## How the volume per atom of GaInCdSe4 (I-4) responds to biaxial strain in the (110) plane

At which biaxial strain in the (110) plane does GaInCdSe4 (I-4) have a volume per atom of 25.870 Å³, to within 0.080 Å³? We address this with r2SCAN calculations in VASP 6.6.1. Only the settings -4.5, -3, -1.5 and 0 % were available for the runs.

A first calculation at 0 % returns 27.448 Å³.

The value obtained so far is too high. Since stretching a crystal usually gives it more volume, the search moves to −1.5 %. This run gives 26.872 Å³.

The last two runs suggest, on a straight line, a setting of about −4.1 %. The closest available choice is −4.5 %, which gives 25.828 Å³.

This value meets the target of 25.870 Å³ within the tolerance. The search is complete.